Which biaxial strain in the (001) plane brings the volume per atom of Zr2Ni (I4/mcm) to 19.233 Å³, within 0.020 Å³? Calculations with BLYP in SIESTA can answer this. Calculations can only be run at the following settings: -1.6, -0.8, 0, +0.8 and +1.6 %.

At 0 %, the calculation gives 19.126 Å³. At this point the result is too low. It is known that stretching a crystal usually gives it more volume, so the search moves to +1.6 %. This gives 19.365 Å³.

Linearly, the target would be reached at about +0.72 %. The nearest setting available is +0.8 %, and it yields 19.235 Å³. That is close enough to the target of 19.233 Å³, and the search concludes after three runs.